**Search among crystals that contain nickel for a target density**

I looked among 12 crystals that contain nickel for a density of 5.2 g/cm³, within 0.2 g/cm³. The density was calculated for one candidate after another, with PBE in VASP. The known mean atomic mass of the candidates is as follows.

\begin{tabular}{lr}
\hline
candidate & mean atomic mass (u) \\
\hline
TiAl4Ni3 (P4/mmm) & 41 \\
MgNi3Te4 (P-3m1) & 89 \\
MgNiTe2 (P-3m1) & 85 \\
AlNi3 (R-3m) & 51 \\
Al3NiSi (P4mm) & 34 \\
Ni2Pt (P6\_3/mmc) & 104 \\
Rb2TlNiF6 (Fm-3m) & 55 \\
Ni2Si (P4mm) & 48 \\
Al4Ni3Pd (I4/mmm) & 49 \\
NiPt3Si4 (R3) & 95 \\
HfNiP2 (P6/mmm) & 75 \\
Mg2NiSe3 (Cc) & 57 \\
\hline
\end{tabular}

Among crystals that contain nickel, earlier results show that those with a higher mean atomic mass mostly have a higher density. I used this to guide the choice.

1. My first calculation was for AlNi3. The result is 7.3 g/cm³.
2. The result lies above the target, so the next candidate was Al3NiSi, with a lower mean atomic mass of 34 u. Its result is 3.1 g/cm³.
3. A straight line through the last two results puts the target at a mean atomic mass of about 42 u. Of the remaining candidates, TiAl4Ni3 comes nearest, at 41 u. It gives 5.2 g/cm³.

So this is the crystal that the search was meant to find, reached after three runs.